For SrNiO3 (P6_3mc), the mean nearest-neighbour distance depends on the thickness of a film with (10-10) faces. Runs with PET-OMAD-S+D3(BJ) in UPET 0.3.1 find the thickness of a film with (10-10) faces that gives 1.9936 Å, within 0.0010 Å. Runs are possible only at 4.6, 9.3, 13.9 and 18.5 Å.

The search starts at 18.5 Å. The result is 2.0027 Å. Run 1 was at an end of the available range. The value was too high. The search continues on the one remaining side. Setting 9.3 Å gives 1.9934 Å. This matches 1.9936 Å within the tolerance. The search stops after two runs.